We look for the pressure that gives CeIr5 (P6/mmm) a change in volume per atom of −6.51 %, within 0.20 %. Each run is a MACE-MPA-0 calculation in MACE. The available settings are 5, 10, 15 and 20 GPa. No other values can be used.

First we calculate at 15 GPa. This gives −5.13 %. The value is too high. We do not yet know the direction. A second run at 20 GPa gives −6.49 %. We are close enough to −6.51 % now, so we stop. In total we made two runs.